At which share of S replaced by Se does the mean nearest-neighbour distance of SnS2 (Fd-3m) reach 2.5942 Å, within 0.0080 Å? Calculations with MACE-MPA-0 in MACE answer this. Runs are possible at 0, 25, 62.5, 87.5 and 100 % and at no other setting.

The first run, at 100 %, gives 2.7546 Å. Next comes 62.5 %, which gives 2.6639 Å. It is chosen because the first run, made at the extreme setting, gave a value that was too high, so only settings on the opposite side are left to try.

A straight line through the last two runs reaches the target at about 34 %. The nearest available setting is 25 %, which gives 2.6173 Å. A linear estimate based on the last two runs gives about 6 %. Running at the nearest setting, 0 %, yields 2.5937 Å. No more runs are needed, since this result is within the tolerance of the target.